For ZnO (rock salt), the aim is a lattice parameter a of 4.312 Å, within 0.006 Å, by adjusting the share of Zn replaced by Y. Each run is calculated with r2SCAN in the unnamed code. Runs could be performed at 0, 3.7, 6.25 and 12.5 % and at no other settings.

The search starts at 0 %, which gives 4.268 Å. The first run, at the extreme end of the available settings, gives a value below the target, so only the settings on one side remain. The next is 3.7 %, which gives 4.308 Å. This is close enough to the target, and two runs suffice.